## A crystal with a target mean nearest-neighbour distance among crystals that contain nickel

The target is a mean nearest-neighbour distance of 2.700 Å, within 0.030 Å, among 11 crystals that contain nickel. Each candidate's mean nearest-neighbour distance is calculated in turn with HSE06 in the unnamed plane-wave code. For every candidate, the mean atomic mass is known in advance:

| candidate | structure | mean atomic mass (u) |
|---|---|---|
| Ni5Sn | R32 | 68.70 |
| CoNiO2 | R-3m | 37.41 |
| Ta2Al3Ni | P6_3/mmc | 83.59 |
| Y2NiO4 | I4/mmm | 42.93 |
| NiCuAu2Sn4 | C2/m | 123.88 |
| NiAuSn4 | P4/mmm | 121.75 |
| Zn2Ni6C | Fm-3m | 54.99 |
| NiCuPd4Sn2 | Pmmm | 98.17 |
| SrNiF6 | R-3m | 32.54 |
| InNi2Au | P4/mmm | 107.29 |
| NiPtSi2 | Pmc2_1 | 77.49 |

Among crystals that contain nickel, a higher mean atomic mass has mostly gone with a larger mean nearest-neighbour distance in earlier results. That guided the choice here. The first candidate is NiPtSi2, with a mean nearest-neighbour distance of 2.309 Å. The result is below the target, so I took NiAuSn4, with a higher mean atomic mass of 121.75 u. It gives 2.761 Å. Too high. I moved to a lower mean atomic mass with InNi2Au (107.29 u), which gives 2.688 Å. That meets the target of 2.700 Å, and the search stops after three runs.